## Target ionisation energy: a search over films that contain barium

We searched 11 films that contain barium for an ionisation energy of 2.587 eV within 0.070 eV, calculating one candidate at a time with PBE in VASP. Below are the band gaps of the candidates, as found in earlier calculations.

```json
[
  {"candidate": "BaCd2Sb2(10-11)", "crystal structure": "P-3m1", "film": "7.5 Å", "band gap (eV)": 0.7},
  {"candidate": "BaO(110)", "crystal structure": "rock salt", "film": "11.9 Å", "band gap (eV)": 1.5},
  {"candidate": "Ba2MnO3(001)", "crystal structure": "C2/c", "film": "12.7 Å", "band gap (eV)": 0.6},
  {"candidate": "BaLi2Si(100)", "crystal structure": "Pmmn", "film": "4.7 Å", "band gap (eV)": 0.1},
  {"candidate": "BaCd2As2(10-11)", "crystal structure": "P-3m1", "film": "10.6 Å", "band gap (eV)": 0.6},
  {"candidate": "BaSe(110)", "crystal structure": "rock salt", "film": "18.9 Å", "band gap (eV)": 1.7},
  {"candidate": "BaCdSbF(100)", "crystal structure": "P4/nmm", "film": "7.0 Å", "band gap (eV)": 0.5},
  {"candidate": "BaS(001)", "crystal structure": "rock salt", "film": "12.9 Å", "band gap (eV)": 2.2},
  {"candidate": "Ba2SnO4(001)", "crystal structure": "I4/mmm", "film": "13.4 Å", "band gap (eV)": 2.3},
  {"candidate": "Ba3BiN(10-10)", "crystal structure": "P6_3/mmc", "film": "13.5 Å", "band gap (eV)": 0.4},
  {"candidate": "BaAg2SnSe4(001)", "crystal structure": "I222", "film": "12.9 Å", "band gap (eV)": 0.6}
]
```

Following earlier results for films that contain barium, in which a larger band gap mostly came with a higher ionisation energy, the choice is made accordingly.

Starting with BaLi2Si(100), the ionisation energy comes out as 2.426 eV. Since the value is too low, we pick BaCdSbF(100) with its larger band gap (0.5 eV) and obtain 3.223 eV. A linear estimate from the last two results points to a band gap near 0.2 eV, so we take Ba3BiN(10-10) (0.4 eV), the nearest remaining, and get 3.053 eV. No untried candidate has a band gap between 0.1 eV and 0.4 eV, the range indicated by the results and the search rule. The search therefore ends after three runs without a match, with BaLi2Si(100) closest at 2.426 eV.